### Determination of the pressure that sets the density of ZnSnO2 (P4mm)

For ZnSnO2 (P4mm), the pressure is varied until the density equals 5.704 g/cm³ within 0.040 g/cm³. Each run uses PBE+D3(BJ) in GPAW 26.7.0. For this search, runs are limited to 0, 1, 2 and 4 GPa.

Run 1 is made at 0 GPa. Result: 5.374 g/cm³. With the result too low, the search turns to the side indicated by physics: pressure raises the density. Accordingly, 2 GPa is run next and returns 5.785 g/cm³.

Between 0 GPa and 2 GPa the value crosses the target. At 1 GPa the result is 5.604 g/cm³. Neither 1 GPa nor 2 GPa reaches the tolerance, although the target of 5.704 g/cm³ lies between their results and the two settings are neighbours. The search therefore ends without a match. Closest: 2 GPa, with 5.785 g/cm³. By linear interpolation, the target would be reached at about 1.6 GPa.